The search looks among 14 crystals of four elements for one with a maximum zone-centre phonon frequency without LO shift of 581.47 cm⁻¹, within 20.00 cm⁻¹. Each candidate is calculated in turn with PBEsol in the unnamed code. For each candidate, the mean nearest-neighbour distance was calculated earlier. These values appear below.

<table>
<tr><th>candidate</th><th>structure</th><th>mean nearest-neighbour distance (Å)</th></tr>
<tr><td>Nb2VCN2</td><td>I4mm</td><td>2.0925</td></tr>
<tr><td>Al3InBAs5</td><td>R3m</td><td>2.3646</td></tr>
<tr><td>K2Al2Sb2O7</td><td>P-3m1</td><td>1.9609</td></tr>
<tr><td>Ti2Ta2VN5</td><td>P-6m2</td><td>2.1326</td></tr>
<tr><td>TiNbMo2N4</td><td>P3m1</td><td>2.1389</td></tr>
<tr><td>Ca2AuBrO2</td><td>R-3m</td><td>2.2615</td></tr>
<tr><td>ZrTiPb2O6</td><td>P4mm</td><td>2.0622</td></tr>
<tr><td>Al4SbAs2P</td><td>P3m1</td><td>2.4551</td></tr>
<tr><td>ZnAlGaSe4</td><td>I-4</td><td>2.4152</td></tr>
<tr><td>WMoSi2C4</td><td>P3m1</td><td>1.9167</td></tr>
<tr><td>LiMg2GaS4</td><td>I-42m</td><td>2.3428</td></tr>
<tr><td>Cd2Si2AsP3</td><td>C2</td><td>2.3368</td></tr>
<tr><td>Li2ScInO4</td><td>I-4m2</td><td>2.1231</td></tr>
<tr><td>MgCd5Te4Se2</td><td>P3m1</td><td>2.7247</td></tr>
</table>

In crystals of four elements, the mean nearest-neighbour distance and the maximum zone-centre phonon frequency without LO shift mostly move in opposite directions, as earlier results show. Those with a larger mean nearest-neighbour distance thus tend to have a lower maximum zone-centre phonon frequency without LO shift. This guided the search.

The search begins with Nb2VCN2, which gives 649.27 cm⁻¹. The result is too high. The next crystal, TiNbMo2N4, has a larger mean nearest-neighbour distance of 2.1389 Å. It yields 627.06 cm⁻¹. This is too high. A crystal with a larger mean nearest-neighbour distance is next. This is Ca2AuBrO2, with a mean nearest-neighbour distance of 2.2615 Å. It gives 600.12 cm⁻¹. This crystal is therefore the one sought.